Which of 16 crystals of three elements has a mean nearest-neighbour distance of 2.074 Å, within 0.040 Å? To find out, I calculated the mean nearest-neighbour distance of the candidates one at a time with optB88-vdW in CP2K. The table below lists the mean atomic mass of each candidate, which was known beforehand:

```
candidate          mean atomic mass (u)
HfNb2N3 (P-3m1)                    67.7
Zn2Si2C3 (R3m)                     31.9
BaSr3O4 (Pm-3m)                    58.0
Ge2Sb2Te5 (Cm)                    114.1
Ga2CdS4 (spinel)                   54.3
Li2AlAg (F-43m)                    37.2
HfSeS (R3m)                        96.5
Ta2W3Mo (Cmm2)                    168.2
SnPbTe2 (P4/mmm)                  145.3
SrLiP (P6_3/mmc)                   41.8
ZnGeO2 (C2/m)                      42.5
B2SbN (P-6m2)                      39.3
Ca2ZnN2 (I4/mmm)                   34.7
CsLi3F4 (Pm-3m)                    28.7
Zn4As2Se (P-6m2)                   70.0
Mo2Te3Se (P2_1/m)                 108.9
```

To choose the next candidate, I relied on earlier results for crystals of three elements: those with a higher mean atomic mass mostly show a larger mean nearest-neighbour distance.

The search began with B2SbN, which gave 1.942 Å.

This value is too low. A higher mean atomic mass was called for, so I chose Ga2CdS4, at 54.3 u, which gave 2.506 Å.

Joining the last two results by a straight line suggests a mean atomic mass of about 42.8 u. I took ZnGeO2 (42.5 u), the nearest of those left, and obtained 2.048 Å.

The search can stop here, as this crystal matches the target value, 2.074 Å.